## The biaxial strain in the (0001) plane at which AlCo2Pb2 (P-3m1) attains a specified density

At which biaxial strain in the (0001) plane does the density of AlCo2Pb2 (P-3m1) reach 10.201 g/cm³, within 0.007 g/cm³? This is determined here through LDA calculations in GPAW 26.7.0. The admissible settings are limited to -1, 0, +1 and +2 %.

The search begins at 0 %, which gives 10.250 g/cm³.

At this stage the result is too high. It is known that stretching a crystal usually lowers its density. The search therefore moves to +1 %, where the value is 10.203 g/cm³.

This lies within the tolerance, and the search ends here.